**A search of crystals that contain tantalum for a prescribed mean nearest-neighbour distance**

The target is a mean nearest-neighbour distance of 1.9472 Å, with a tolerance of 0.0300 Å, and the candidates are 10 crystals that contain tantalum. Their mean nearest-neighbour distance is calculated individually with PBE in CP2K. The following table lists the candidates together with the mean atomic mass of each, already known.

| candidate | structure | mean atomic mass (u) |
|---|---|---|
| Ta3AlC4 | Cmmm | 77.2 |
| TiTaAlRu | P4mm | 89.2 |
| TaSbO5 | Cc | 54.7 |
| Ta2Nb2WGe5 | R-3m | 109.5 |
| K6TaNbSe8 | R3 | 71.3 |
| TiTaCN | R3m | 63.7 |
| NaTaO3 | P4/mbm | 50.4 |
| TaGe | P6_3/mmc | 126.8 |
| Ti2Ta2Si3Ge | Pmm2 | 76.8 |
| Hf2TaC2N | P3m1 | 96.0 |

The selection relies on a trend found earlier for crystals that contain tantalum: a higher mean atomic mass mostly accompanies a larger mean nearest-neighbour distance. Starting with TaGe, one obtains 2.5586 Å. The value lies above the target. Choosing a lower mean atomic mass, the next candidate is Ti2Ta2Si3Ge at 76.8 u, giving 2.5743 Å. The result for Ti2Ta2Si3Ge moved away from the target, contrary to the rule of thumb, so the mean atomic mass alone does not determine the outcome. The search continues. Since the value is too high, the search moves to a lower mean atomic mass and takes TaSbO5 (54.7 u), which yields 1.9456 Å. This crystal is therefore the one sought, and the search ends.